To find a surface energy of 0.19 J/m², within 0.04 J/m², among 8 films that contain indium, we evaluate the candidates one at a time with SevenNet-l3i5 in SevenNet 0.13.0.

For each candidate, earlier calculations already provide the mean nearest-neighbour distance. The following table summarises these values.

| candidate | crystal structure | film | mean nearest-neighbour distance (Å) |
|---|---|---|---|
| In2Pt(111) | antifluorite | 3.7 Å | 2.7698 |
| InCuO2(10-10) | R-3m | 4.8 Å | 1.8939 |
| InSn(010) | C2/m | 6.6 Å | 3.1215 |
| AlIn4Sb5(010) | Cm | 6.9 Å | 2.7845 |
| InAuAsCl(100) | Pmn2_1 | 8.1 Å | 2.5232 |
| InAg2BS4(100) | I-4 | 13.9 Å | 2.1532 |
| ZnAlInO4(11-20) | R3m | 4.9 Å | 1.9095 |
| Sc4InN5(010) | Immm | 9.0 Å | 2.2227 |

Earlier results for films that contain indium show that those with a larger mean nearest-neighbour distance mostly have a lower surface energy, and this guides the choice of the next candidate.

First in line is AlIn4Sb5(010), with a calculated surface energy of 0.33 J/m². Since the value is too high, the search moves to InSn(010), whose mean nearest-neighbour distance is larger at 3.1215 Å. Its result is 0.21 J/m². With this result, the search has found the crystal it looks for.